The question here is which of 14 films that contain nitrogen has a minimum direct gap of 0.93 eV, within 0.08 eV. We calculate the minimum direct gap one candidate at a time, with LDA in GPAW.

From earlier calculations, the mean nearest-neighbour distance of every candidate is already known:

```
candidate        crystal structure                    film  mean nearest-neighbour distance (Å)
SiGeN2O(010)                    Cc                   8.4 Å                               1.6821
InAlN2(110)                  I-42d                   6.6 Å                               1.8861
Sc2InN3(110)                I4/mmm                   6.7 Å                               2.1780
YN(001)                  rock salt                   7.2 Å                               2.3268
AlInSbN(11-20)                 R3m                   3.8 Å                               2.0547
Ge2SiN4(010)                P2_1/m                   6.0 Å                               1.7228
Al4As3N(10-10)                   –  14 Å, N at the surface                               2.2361
CuPN2(110)                   I-42d                   9.3 Å                               1.7057
Al2PN(11-20)                  P3m1                   5.2 Å                               1.9542
SrHfN2(11-20)                 R-3m                   8.2 Å                               2.2241
NaCNO(11-20)                   R3m                   5.2 Å                               1.4580
B6AsP2N3(10-10)               P31m                   8.7 Å                               1.6231
B5P3N2(110)                      –   8 Å, N at the surface                               1.7288
ZnGeN2(100)                 Pna2_1                  13.5 Å                               1.8509
```

Earlier results for films that contain nitrogen show that those with a larger mean nearest-neighbour distance mostly have a smaller minimum direct gap. This guides which candidate to try next. Our first calculation is for Sc2InN3(110), with a result of 1.37 eV. Above target. Going to a larger mean nearest-neighbour distance, we calculate Al4As3N(10-10) (2.2361 Å) and get 0.96 eV. This crystal meets the target within the tolerance. The search took two runs in total.